Question: which of 16 crystals of space group Pm-3m has a Debye temperature of 125.1 K, within 20.0 K? The Debye temperature is calculated with PET-OMAD-S in UPET 0.3.1, one candidate at a time. Volume per atom for each candidate, from earlier calculations:

```
candidate,volume per atom (Å³)
Sn4As3P,22.704
MgPb3S4,24.087
LaRh3B,15.219
Zr3HfN4,11.668
Y3TiN4,13.071
ScRh3B,13.463
Li4IBr3,21.453
K4IF3,28.080
Sc3SnB,19.486
YRh3B,14.252
K4HCl3,29.253
K3NaI4,40.686
CdPb3F8,15.979
Y4AsP3,22.451
YTi3N4,10.557
Ti3TaC4,10.162
```

For crystals of space group Pm-3m, earlier results indicate that the Debye temperature is mostly lower where the volume per atom is larger. The search uses this to decide which candidate to try.

Run 1 is MgPb3S4. Its Debye temperature comes out as 244.9 K. This is too high. The next candidate is K4HCl3, whose volume per atom is larger, at 29.253 Å³. It gives 251.6 K. For K4HCl3, the value moved the wrong way. The volume per atom is not the only factor. The search goes on. Since the value is too high, we choose K3NaI4, with a larger volume per atom of 40.686 Å³. The calculation gives 131.3 K. This crystal meets the target. Done.